**The pressure at which MgH2 (rutile) reaches the wanted band gap**

We looked for the pressure that brings the band gap of MgH2 (rutile) to 3.863 eV, with a tolerance of 0.010 eV, using rev-vdW-DF2 in CP2K. Only the settings 0, 2.5, 5 and 7.5 GPa were possible for the runs.

The run at 0 GPa comes out at 3.711 eV. The value from the first run, at the extreme setting, was too low. With only one direction left to go, we moved on to 2.5 GPa. This run gave 3.804 eV.

A linear estimate based on the last two runs gives about 4.1 GPa. We ran 5 GPa, as close to that as possible, and obtained 3.859 eV. We stopped here, since this result is within the tolerance. In total the search took three runs.